Which of 13 crystals of space group Cm has an effective electron mass of 0.180 mₑ, within 0.040 mₑ? We calculate the effective electron mass for one candidate at a time, with LDA in Quantum ESPRESSO. From earlier calculations we already know the band gap for each candidate:

```
candidate     band gap (eV)
ScInN2                1.466
Mg2TiSn3O10           2.774
Zn2Al3GaO8            2.474
ZrSiN2O               2.718
Ga2Cd3SiO8            0.747
AlGa6InAs6P2          0.564
Y4ZrHfSi2O14          4.603
Al2Cd3SiO8            1.064
Mg4Te3Se              1.978
TiZnWO6               2.627
Na4SiGeO6             3.459
GaIn4P5               0.675
SiGeN2O               3.685
```

For crystals of space group Cm, earlier results suggest that the effective electron mass is mostly larger when the band gap is larger. We let this guide the search.

The calculation for TiZnWO6, the first candidate, gives 1.511 mₑ.

Too high. We pick a crystal with a smaller band gap, AlGa6InAs6P2 (0.564 eV), and get 0.050 mₑ.

A linear estimate from the last two results points to a band gap near 0.748 eV. The closest remaining candidate is Ga2Cd3SiO8, at 0.747 eV, which gives 0.203 mₑ.

That is close enough to the target of 0.180 mₑ, so this crystal is the answer.